Which biaxial strain in the (0001) plane gives TaSi2Ge2C (P3m1) the right volume per atom

We want to find the biaxial strain in the (0001) plane at which TaSi2Ge2C (P3m1) has a volume per atom of 17.44 Å³, give or take 0.05 Å³. To get there, we run MACE-MPA-0 in MACE 0.3.16. Keep in mind that the choices are -4.5, -3, -1.5 and 0 %. We can't do a run at any other setting.

First try: 0 %, which gives 17.77 Å³.

The value so far is too high, and we know that stretching a crystal usually gives it more volume. That points us to -1.5 %, which gives 17.44 Å³. This is close enough to 17.44 Å³, within the tolerance, so the search is done after two runs.